I looked for the biaxial strain in the (001) plane that brings the volume per atom of ScTaO4 (Cmc2_1) to 12.99 Å³, within 0.03 Å³, using PBEsol in Quantum ESPRESSO and trying one setting after another. The settings open to us are 0, +1, +2 and +3 %, and no other values can be run.

The first run, at 0 %, gave 12.62 Å³.

Since the value was too low and stretching a crystal usually gives it more volume, the sensible next step was +2 %. It gave 12.99 Å³.

Since this lies within the tolerance, the search was complete after two runs.